Searching crystals that contain sulfur for a target minimum direct gap

The search covers 10 crystals that contain sulfur. The goal is a minimum direct gap of 0.7 eV within 0.1 eV, calculated for each candidate in turn with PBEsol in CP2K 2026.2. The crystal structures were relaxed with r2SCAN before these calculations. The mean atomic mass is known for all candidates and appears in the following table.

| candidate | mean atomic mass (u) |
|---|---|
| Zn3SO2 (Cmc2_1) | 43.4 |
| NaCuH2S2 (Pm) | 25.4 |
| CdHg5S6 (P1) | 109.0 |
| Cd3HgS4 (P3m1) | 83.3 |
| KTcS4 (I4_1/a) | 44.1 |
| Li2ZrSO6 (R3) | 23.3 |
| Zn3HgS4 (P3m1) | 65.6 |
| NaLiTa2S6 (Amm2) | 58.4 |
| GeS2O6 (P2_1/c) | 25.9 |
| LaScB2S6 (R-3) | 39.8 |

We pick candidates with a simple rule that holds for crystals that contain sulfur: a higher mean atomic mass usually comes with a smaller minimum direct gap.

The search begins with Cd3HgS4. The calculation yields a minimum direct gap of 0.4 eV. The result lies below the target. You move to a lower mean atomic mass and pick Zn3HgS4 (65.6 u), which yields 0.7 eV. Zn3HgS4 meets the target with 0.7 eV, after two runs.